Picking out one of the crystals of four elements by its minimum direct gap

Using HSE06 in VASP 6.6.1, we calculate the minimum direct gap of 14 crystals of four elements one at a time until one reaches 0.441 eV, within 0.100 eV. All structures here are relaxed beforehand with LDA. Below we list the mean atomic mass of the candidates, known beforehand.

| candidate | mean atomic mass (u) |
|---|---|
| NaTi2BiO6 (P4mm) | 42.37 |
| InGaZnO4 (R3m) | 44.85 |
| Ge2SnTe2Se (P3m1) | 99.69 |
| ScInCu2O4 (C2/m) | 43.86 |
| YScGaN3 (P3m1) | 40.93 |
| Al3Ga3As5P (P3m1) | 57.97 |
| SnPbBi2O6 (R3) | 83.99 |
| AlGa4As3P2 (R3m) | 59.26 |
| Ga2InSb2As (I-4m2) | 95.45 |
| Sr2HfPbO6 (Amm2) | 65.69 |
| Sr2ZrSnO6 (P4/mmm) | 48.12 |
| AlAgSeS (R3m) | 61.47 |
| AlGa3In2Sb6 (P3m1) | 99.70 |
| AlGa2InAs4 (Cm) | 72.62 |

Earlier results for crystals of four elements show that those with a higher mean atomic mass mostly have a smaller minimum direct gap. We use this to guide the choice. We begin the search with Ga2InSb2As and obtain 0.679 eV. We need a lower value, so we choose Ge2SnTe2Se, with a higher mean atomic mass of 99.69 u. Its result is 0.470 eV. This crystal meets the requirement, and we end the search.